**Screening of crystals that contain germanium for a target maximum zone-centre phonon frequency without LO shift**

Calculations with PET-MAD-S 1.6+D3(BJ) in UPET 0.3.1 are used to find, among 12 crystals that contain germanium, a crystal whose maximum zone-centre phonon frequency without LO shift equals 906.4 cm⁻¹ to within 30.0 cm⁻¹. Only one candidate is calculated at a time.

The candidates are listed below together with their bulk modulus, taken from earlier calculations.

| candidate | structure | bulk modulus (GPa) |
|---|---|---|
| Ru4Si3Ge | R3 | 166.3 |
| MgGeN2 | P3m1 | 140.1 |
| Si4GePbN8 | F-43m | 251.7 |
| GeSnSe2S2 | C2/m | 38.4 |
| GeBiTe3 | P-31m | 24.3 |
| ZnGeN2 | R-3m | 225.5 |
| ZrPtGe | half-Heusler | 150.0 |
| GeSnSe3S | Pm | 38.8 |
| ZnGeBr6 | R3 | 18.9 |
| Mg2SiGeN4 | Pc | 168.5 |
| SiGe5N8 | F-43m | 262.8 |
| ZnGeN2 | R3m | 165.4 |

In earlier results for crystals that contain germanium, the bulk modulus and the maximum zone-centre phonon frequency without LO shift mostly increase together. This relation, limited to crystals that contain germanium, served as a guide in the search.

For GeSnSe2S2, the first candidate, the maximum zone-centre phonon frequency without LO shift is calculated to be 342.2 cm⁻¹. With the result below the target, ZnGeN2 (R-3m) is selected next for its higher bulk modulus of 225.5 GPa. This yields 683.4 cm⁻¹. A crystal with a higher bulk modulus is required because the result lies below the target. SiGe5N8, with a bulk modulus of 262.8 GPa, is calculated next and gives 893.8 cm⁻¹. As this value lies within the tolerance of the target, the search among the crystals was concluded with this candidate.